In this example we had 9 crystals that contain rhodium and wanted to find one with a mean nearest-neighbour distance of 2.61 Å, within 0.01 Å. We calculated the mean nearest-neighbour distance with optB88-vdW in SIESTA, one candidate at a time.

For every candidate, the mean atomic mass was known in advance. It is given in the table below.

```
candidate	structure	mean atomic mass (u)
ScRhS	half-Heusler	60
VRh3	P6_3/mmc	90
RhO2	rutile	45
AlRh	CsCl type	65
ScRhTe	half-Heusler	92
Al2RhIr	Heusler	87
Al3Rh	Cu3Au type	46
Al4CuRh	I422	46
AlFePtRh	Pmmm	95
```

Among crystals that contain rhodium, a higher mean atomic mass had mostly gone together with a larger mean nearest-neighbour distance in earlier results. This pattern helped us decide which candidate to try. We began with RhO2 and obtained a mean nearest-neighbour distance of 1.97 Å. Too low. We moved to a crystal with a higher mean atomic mass and chose AlFePtRh, at 95 u. Its result was 2.66 Å. The last value was too high, so we looked for a lower mean atomic mass. With 90 u, VRh3 fit, and it gave 2.66 Å. This was too high, so next we chose a crystal with a lower mean atomic mass: Al2RhIr, whose mean atomic mass is 87 u. It gave 2.62 Å. That was close enough, and we had found the crystal we were after.